Adjustment of strain along [110] under uniaxial stress to set the density of MnCoNi6 (P4/mmm)

Calculations with PBEsol in VASP 6.6.1 were used to find the strain along [110] under uniaxial stress giving MnCoNi6 (P4/mmm) a density of 9.099 g/cm³, within 0.007 g/cm³. No runs were possible between or beyond the listed settings, which were -3, -2, -1 and 0 %.

At -3 %, the first run gave 9.229 g/cm³.

The result up to this point was too high, and stretching a crystal usually lowers its density. The search therefore went on with -2 %, which gave 9.183 g/cm³.

From the last two runs, a linear estimate pointed to about -0.2 %. At 0 %, the nearest setting available, the result was 9.095 g/cm³.

That met the target of 9.099 g/cm³ within the tolerance, so the search stopped.